Among 13 crystals of space group I-42m, one with a longitudinal speed of sound of 9.271 km/s is sought, within 0.200 km/s. The longitudinal speed of sound comes from SevenNet-l3i5 runs in SevenNet 0.13.0, one candidate after the other. Known values of the volume per atom, from earlier calculations:

| candidate | volume per atom (Å³) |
|---|---|
| NaMn2InS4 | 24.393 |
| Li4VMnCo2P4 | 13.793 |
| Al4CN2O | 11.069 |
| Fe2Co5NiPt8 | 13.251 |
| K2NaSbS4 | 28.152 |
| Th4As3PTe4 | 27.291 |
| MgZnHg2Se4 | 28.084 |
| Al4SeCN2 | 13.222 |
| LiAg2AsO4 | 13.925 |
| Th4AsP3Te4 | 26.694 |
| Al4CSN2 | 12.724 |
| NaMn2InSe4 | 28.563 |
| ZrCdCu2Se4 | 25.366 |

Among crystals of space group I-42m, a larger volume per atom has mostly gone with a lower longitudinal speed of sound in earlier results. The choice follows this trend.

First: Fe2Co5NiPt8. Result: 4.321 km/s.

Too low. Next comes Al4CN2O, with a smaller volume per atom of 11.069 Å³. Result: 9.670 km/s.

A linear estimate from the last two results gives a volume per atom of about 11.232 Å³. The closest remaining candidate is Al4CSN2, with 12.724 Å³. It gives 9.167 km/s.

A match. Search finished after three runs.